Target: a band gap of 1.49 eV for AlInO3 (Imma), within 0.02 eV. Setting varied: biaxial strain in the (010) plane. Each run is calculated with PBE+D3(BJ) in Quantum ESPRESSO. Before these calculations, all structures had been relaxed with PBE. The set of permitted settings is limited to -2, -1, 0, +1 and +2 %.

At 0 %, the first run yields 1.71 eV.

The result lies above the target. To find the direction, a second run at +2 % is needed, and it gives 1.50 eV. This is within the tolerance of the target, and the search ends after two runs.